Pressure as a control on the lattice parameter a of TiS2 (rutile)

This section traces a search for the pressure at which the lattice parameter a of TiS2 (rutile) equals 5.757 Å, within 0.007 Å, based on HISS calculations performed in the unnamed code. It should be kept in mind that the calculations were restricted to 0, 2, 4 and 6 GPa.

The first run, at 6 GPa, gives 5.703 Å. The current value is too low, and the physics offers a clear guide here: pressure usually shortens the lattice parameters. Following this, the search turns to 4 GPa, where the value is 5.735 Å.

A straight line through the last two runs reaches the target at about 2.6 GPa. The nearest available setting is 2 GPa, which gives 5.771 Å. No available setting meets the target of 5.757 Å within the tolerance. The results for the neighbouring settings 2 GPa and 4 GPa bracket it, but both miss. Of the two, 2 GPa comes closest, giving 5.771 Å, and linear interpolation places the target at roughly 2.8 GPa.